Which of 9 films with (11-20) faces has an electron affinity of 2.63 eV (tolerance 0.06 eV)? Candidates are evaluated sequentially with PBEsol in SIESTA.

Previously calculated band gaps for all candidates are as follows.

```
candidate          crystal structure             film  band gap (eV)
HgZnTe2(11-20)                  P3m1            6.8 Å            1.9
Li2NbBiO6(11-20)                 R-3           10.4 Å            0.9
In4As2PN(11-20)                  R3m            4.1 Å            1.7
GePb4Te4Se(11-20)                R3m            6.6 Å            0.5
Ge3Sn(11-20)                    P3m1  4.2 Å, H-capped            2.7
Na2HCl(11-20)                   R-3m            5.6 Å            3.1
Si3Ge(11-20)                    P3m1  7.7 Å, H-capped            1.6
AlB4As5(11-20)                   R3m            3.5 Å            1.4
SnPbSeS(11-20)                   R3m            6.3 Å            0.3
```

Previous results for films with (11-20) faces establish a tendency for the electron affinity to be smaller where the band gap is larger. The search makes use of this.

Starting with SnPbSeS(11-20), the electron affinity is 3.94 eV.

This is above the target, so the next candidate has a larger band gap: AlB4As5(11-20), with a band gap of 1.4 eV. It gives 4.02 eV.

Contrary to the rule, the result for AlB4As5(11-20) is further from the target. Band gap therefore does not fully control the result. The next candidate, Ge3Sn(11-20), has a larger band gap of 2.7 eV, chosen because the last result was too high. Its result is 2.62 eV.

As this result lies within tolerance of the target value, this crystal is the one sought.